Of 14 crystals that contain tellurium, one was sought with a volume per atom of 18.17 Å³, within 0.60 Å³. The volume per atom was calculated candidate by candidate, using revTPSS in VASP.

The table gives the known mean atomic mass of every candidate.

```json
[
  {"candidate": "TeSe2 (P4_32_12)", "mean atomic mass (u)": 95.18},
  {"candidate": "MnCdTeSe (P3m1)", "mean atomic mass (u)": 93.48},
  {"candidate": "Mg6SiTe2C (Fm-3m)", "mean atomic mass (u)": 44.11},
  {"candidate": "Hg3TeSeS (Imm2)", "mean atomic mass (u)": 140.07},
  {"candidate": "ZrTe (zinc blende)", "mean atomic mass (u)": 109.41},
  {"candidate": "Mg2TeS (P4/mmm)", "mean atomic mass (u)": 52.07},
  {"candidate": "Sn3Te2S (P-3m1)", "mean atomic mass (u)": 107.23},
  {"candidate": "Pb3Te2Se (P-3m1)", "mean atomic mass (u)": 159.30},
  {"candidate": "Mg3TeC (Pm-3m)", "mean atomic mass (u)": 42.51},
  {"candidate": "Cd3TeSeS (Imm2)", "mean atomic mass (u)": 95.98},
  {"candidate": "Li2SnTeO6 (R3)", "mean atomic mass (u)": 35.62},
  {"candidate": "BiSbTe3 (Cc)", "mean atomic mass (u)": 142.71},
  {"candidate": "Pb4TeSeS2 (P2/m)", "mean atomic mass (u)": 137.44},
  {"candidate": "HgCdTe2 (P-4m2)", "mean atomic mass (u)": 142.05}
]
```

The next candidate was chosen using earlier results for crystals that contain tellurium, in which a higher mean atomic mass mostly came with a larger volume per atom.

Run 1 was on Mg6SiTe2C. The volume per atom came to 21.31 Å³.

The last result was above the target. Next was Li2SnTeO6, chosen for its lower mean atomic mass of 35.62 u, and it gave 10.50 Å³.

A straight line through the last two results put the target at a mean atomic mass of about 41.64 u. Of those left, Mg3TeC came nearest (42.51 u) and gave 18.03 Å³.

That matched the target of 18.17 Å³ within the tolerance, and the search among crystals stopped here.